Reaching a wanted density in Zr3TiO8 (I-42m) by adjusting the share of Zr replaced by Hf

For Zr3TiO8 (I-42m), we look for the share of Zr replaced by Hf that brings the density to 7.60 g/cm³, allowing a deviation of 0.20 g/cm³, and we do so by running PBEsol calculations in VASP. The calculations, however, can be carried out only at 0, 33.3, 66.7 and 100 %, so any answer has to come from among these settings.

The search opens with a run at 66.7 %, which gives 8.04 g/cm³. This is too high, and a single run does not tell us which way to move, so we make a second run at 100 %. It gives 9.24 g/cm³. The direction was wrong, so we move to the other side, to 0 %, and find 5.69 g/cm³. Because the target sits between the results at 0 % and 66.7 %, we next try 33.3 %, between those settings, and find 6.86 g/cm³. The search ends without a setting that hits the target. The results for the neighbouring settings 33.3 % and 66.7 % bracket 7.60 g/cm³, but neither lies within the tolerance. Interpolating linearly between them, the target would be reached at about 54 %, while the closest actual result is that of 66.7 %, 8.04 g/cm³.

To summarise the procedure, the table lists every run described so far, in the sequence in which it was performed.

| share replaced (%) | density (g/cm³) |
|---|---|
| 66.7 | 8.04 |
| 100 | 9.24 |
| 0 | 5.69 |
| 33.3 | 6.86 |